Here the question is which of 11 crystals that contain oxygen reaches a maximum zone-centre phonon frequency without LO shift of 1153.80 cm⁻¹, within 30.00 cm⁻¹. We answer it by calculating one candidate after another with PBE in Quantum ESPRESSO. Earlier calculations give the mean nearest-neighbour distance of each candidate, as the table below lists.

```
candidate          structure  mean nearest-neighbour distance (Å)
MgTiO3      cubic perovskite                               2.0738
Y2SeO2                 P-3m1                               2.4256
InCuO2                  R-3m                               1.9381
ScNbN2O                 Cmmm                               1.9565
SiGe3O8                 Cmmm                               1.8471
Li8PbO6                  R-3                               1.9464
SiO2                  P3_221                               1.6263
SrLaNbZnO6             F-43m                               2.1563
Si2CO6                  C222                               1.4893
SrMoGeO6                P312                               1.9933
La2TeO2               I4/mmm                               2.6307
```

Earlier results indicate that, within crystals that contain oxygen, the maximum zone-centre phonon frequency without LO shift is mostly lower where the mean nearest-neighbour distance is larger. This trend guides the selection.

For the first candidate, SrMoGeO6, the calculation gives 740.91 cm⁻¹. The value lies below the target, and Si2CO6, with a smaller mean nearest-neighbour distance of 1.4893 Å, comes next. The calculation yields 1236.19 cm⁻¹. The last two results, joined by a straight line, reach the target at a mean nearest-neighbour distance of about 1.5731 Å. Next comes SiO2, the closest left at 1.6263 Å, which gives 1133.19 cm⁻¹. The search therefore ends with this crystal, after three runs.